Screening crystals that contain chromium for a target formation energy

Using r2SCAN in VASP, I went through 12 crystals that contain chromium one at a time to find one with a formation energy of -1.71 eV/atom, allowing 0.07 eV/atom.

Earlier calculations had given the mean nearest-neighbour distance for every candidate, listed below.

```
candidate            mean nearest-neighbour distance (Å)
TiCrSiC (R3m)                                     2.1477
Mg2CrMoN4 (P-3m1)                                 2.0802
Ti2Cr2CuAgS8 (Imm2)                               2.3584
CaCrO2 (P4/mmm)                                   2.0973
MnCr3Co4Ge4 (C2/m)                                2.4441
CrMoSi2 (P2_1)                                    2.3633
Cr3NiSb4 (P-3m1)                                  2.7102
CrMoP2 (P-3m1)                                    2.3601
TaNbCr2C2 (P3m1)                                  2.0484
Cr2AlGe (P6_3/mmc)                                2.5713
CrWO6 (P4/nmm)                                    1.7504
Cr3Mo3Si2 (R32)                                   2.4077
```

Earlier results for crystals that contain chromium showed that those with a larger mean nearest-neighbour distance mostly had a higher formation energy, so I used that to guide the choice.

First I calculated TaNbCr2C2. Its formation energy was -0.20 eV/atom.

The result was above the target, so the next candidate needed a smaller mean nearest-neighbour distance. I chose CrWO6 (1.7504 Å), which gave -1.76 eV/atom.

The result was within the tolerance, so the search among the crystals ended here after two runs.